## Finding the biaxial strain in the (111) plane that gives Si3N4 (I-43d) a chosen band gap

The question here is at which biaxial strain in the (111) plane the band gap of Si3N4 (I-43d) reaches 3.92 eV, within 0.02 eV. We answer it with PBE calculations in GPAW. The settings we can run are -1, -0.5, 0, +0.5 and +1 %, and those are the only ones available to us.

First we try 0 %. The result is 4.04 eV. The value is above the target, and one point doesn't show us the direction. A second run at -0.5 % gives 4.05 eV. The last step took us further from the target, so we switch sides and run at +0.5 %. The result is 3.95 eV. A straight line through the last two runs reaches the target at about +0.80 %. The nearest setting we can use is +1 %, and it gives 3.87 eV. No setting hits the target here. The neighbours +0.5 % and +1 % bracket 3.92 eV, yet both miss by more than the tolerance. The nearest result comes from +0.5 %, at 3.95 eV, and a straight line between the two puts the crossing near +0.69 %.

To keep track, this is the full list of runs, in the order they were done.

```
strain (%)  band gap (eV)
0                    4.04
-0.5                 4.05
0.5                  3.95
1                    3.87
```